Target maximum zone-centre phonon frequency without LO shift in crystals with the rock-salt structure

Task: find which of 9 crystals with the rock-salt structure has a maximum zone-centre phonon frequency without LO shift of 153 cm⁻¹, within 10 cm⁻¹. Maximum zone-centre phonon frequency without LO shift calculated one candidate at a time with LDA in VASP 6.6.1.

From earlier calculations, bulk modulus is already available for each candidate:

```
candidate  bulk modulus (GPa)
TiGe                   128.51
LiI                     25.91
TiN                    319.26
ZrS                    156.34
ScSe                    99.00
ThSe                   118.64
KF                      44.52
MgO                    175.28
BaS                     51.02
```

Earlier results for crystals with the rock-salt structure show that a higher bulk modulus mostly goes with a higher maximum zone-centre phonon frequency without LO shift. This guides the choice of candidates here.

Start with TiN: 552 cm⁻¹. Too high, so the search moves to a lower bulk modulus. BaS, with 51.02 GPa, gives 154 cm⁻¹. This crystal fits. No further candidates checked.